# A target formation energy among crystals of space group Cmmm

Target: a formation energy of −1.5051 eV/atom, within 0.0600 eV/atom. Candidates: 10 crystals of space group Cmmm. Each is calculated in turn with PBEsol, using the unnamed plane-wave code.

The mean nearest-neighbour distance of each candidate is known from earlier calculations and listed below.

```json
[
  {"candidate": "Al6CoNiRu4", "mean nearest-neighbour distance (Å)": 2.518},
  {"candidate": "SnPb3S4", "mean nearest-neighbour distance (Å)": 2.913},
  {"candidate": "NbMoSi4", "mean nearest-neighbour distance (Å)": 2.640},
  {"candidate": "VAsH", "mean nearest-neighbour distance (Å)": 1.963},
  {"candidate": "YSc4GaN6", "mean nearest-neighbour distance (Å)": 2.217},
  {"candidate": "Ta5W", "mean nearest-neighbour distance (Å)": 2.796},
  {"candidate": "Sn3PbO8", "mean nearest-neighbour distance (Å)": 2.076},
  {"candidate": "GaMoO4", "mean nearest-neighbour distance (Å)": 1.935},
  {"candidate": "Cu3Rh", "mean nearest-neighbour distance (Å)": 2.562},
  {"candidate": "Zr3MoN4", "mean nearest-neighbour distance (Å)": 2.236}
]
```

Since earlier results for crystals of space group Cmmm mostly pair a larger mean nearest-neighbour distance with a higher formation energy, the search is guided by the mean nearest-neighbour distance.

First candidate: GaMoO4, with −1.9332 eV/atom. To raise the result, the next crystal has a larger mean nearest-neighbour distance: Sn3PbO8, 2.076 Å, giving −1.5152 eV/atom. This crystal meets the target −1.5051 eV/atom, and the search ends.